### A target minimum optical phonon frequency among crystals that contain antimony

The aim is to find, among 8 crystals that contain antimony, one with a minimum optical phonon frequency of 35.5 cm⁻¹, within a tolerance of 2.0 cm⁻¹. The calculations use r2SCAN+D4 in VASP and are done one candidate at a time. Earlier calculations provide the volume per atom for all candidates. They are collected here.

```
candidate  structure  volume per atom (Å³)
AuSb2       fluorite                 26.28
CsCdSb        P4/nmm                 36.51
GaAlSb2        P-4m2                 28.90
BiSbTe2S         R3m                 30.73
GaInSb2         P3m1                 31.66
InB3Sb4        P-43m                 21.93
GaInSb2        P-4m2                 31.58
AlSb        wurtzite                 29.24
```

Among crystals that contain antimony, a larger volume per atom has mostly gone with a lower minimum optical phonon frequency in earlier results. We use this to pick the next candidate. We start with GaAlSb2. Its minimum optical phonon frequency is 73.0 cm⁻¹. The result lies above the target, so the search moves to a larger volume per atom. CsCdSb, at 36.51 Å³, gives 23.2 cm⁻¹. The value lies below the target. The next candidate, GaInSb2 (P3m1), has a smaller volume per atom of 31.66 Å³ and yields 35.6 cm⁻¹. This is the crystal we were looking for, and the search ends here.